Target defect formation energy among lithium vacancies

Among 11 lithium vacancies, the workflow seeks one with a defect formation energy within 0.100 eV of 2.953 eV, calculating the defect formation energy with PBEsol in GPAW 26.7.0 for one candidate at a time. Earlier calculations give the outward shift of the neighbours of each candidate:

| candidate | crystal structure | defect | mean outward shift of neighbours (Å) |
|---|---|---|---|
| Li2TaNbS6 | R3 | Li vacancy (site 1 of 2), cell of 29 atoms | −0.019 |
| Li2MgSi | P-43m | Li vacancy (site 2 of 3), cell of 31 atoms | −0.384 |
| Li6SbAs | R-3m | Li vacancy (next to 1 As, 4 Li and 3 Sb), cell of 31 atoms | −0.349 |
| LiGa2Ir | I4/mmm | Li vacancy, +1.5% biaxial strain in the (001) plane, cell of 31 atoms | −0.047 |
| LiH | R-3m | Li vacancy, −2.4% biaxial strain in the (111) plane, cell of 53 atoms | 0.112 |
| Li2Ga | Cmcm | Li vacancy (8-fold site), cell of 35 atoms | −0.280 |
| Li3Mg3Hg2 | P-6m2 | Li vacancy, cell of 23 atoms | −0.035 |
| Li2Si | R-3m | Li vacancy (13-fold site), cell of 23 atoms | −0.043 |
| Li | R-3m | Li vacancy (site 1 of 2), cell of 47 atoms | −0.034 |
| LiSrH3 | cubic perovskite | Li vacancy, cell of 39 atoms | 0.045 |
| LiAlH4 | I4_1/a | Li vacancy, cell of 59 atoms | 0.029 |

The choice is guided by earlier results for lithium vacancies: a larger outward shift of the neighbours there mostly comes with a higher defect formation energy. Run 1: the Li vacancy in Li2MgSi, giving 0.741 eV. This is too low, so the next candidate has a larger outward shift of the neighbours: the Li vacancy in LiGa2Ir, with −0.047 Å. It gives 0.722 eV. The step to the Li vacancy in LiGa2Ir led away from the target, which shows that outward shift of the neighbours is only a rough guide. The search proceeds. Since the value is too low, the next candidate is the Li vacancy in LiSrH3, whose outward shift of the neighbours is larger (0.045 Å). Result: 2.968 eV. The search stops here, since this crystal matches 2.953 eV.